**Searching crystals of three elements for a target minimum direct gap**

We search 13 crystals of three elements for a minimum direct gap of 2.98 eV, allowing 0.09 eV. One candidate at a time is calculated with BEEF-vdW in VASP 6.6.1.

Earlier calculations give the volume per atom of each candidate:

\begin{tabular}{lrr}
\hline
candidate & structure & volume per atom (Å³) \\
\hline
Y2Si2S7 & C2/m & 24.8 \\
Na2CO3 & P6\_3/mmc & 12.7 \\
AgGaS2 & I-42d & 22.6 \\
BaSrO4 & Cmmm & 16.2 \\
AlAgS2 & I-42d & 22.0 \\
Sr2SnO4 & I4/mmm & 15.5 \\
Bi2SO2 & Pnnm & 19.0 \\
Sc2Ge2O7 & C2/m & 13.0 \\
Bi2SeO2 & I4/mmm & 19.5 \\
SrMg2As2 & P-3m1 & 25.7 \\
HfSiSe4 & I4\_1/amd & 25.2 \\
CaZrN2 & R-3m & 13.5 \\
Y2Si2Se7 & C2/m & 29.1 \\
\hline
\end{tabular}

For crystals of three elements, earlier results link volume per atom and minimum direct gap: where the volume per atom is larger, the minimum direct gap is mostly smaller. This trend guides the choice.

Starting with HfSiSe4, the minimum direct gap comes out as 0.87 eV.

The result is too low. With a smaller volume per atom of 15.5 Å³, Sr2SnO4 is next and gives 2.92 eV.

That meets the tolerance. The search ends here after two runs.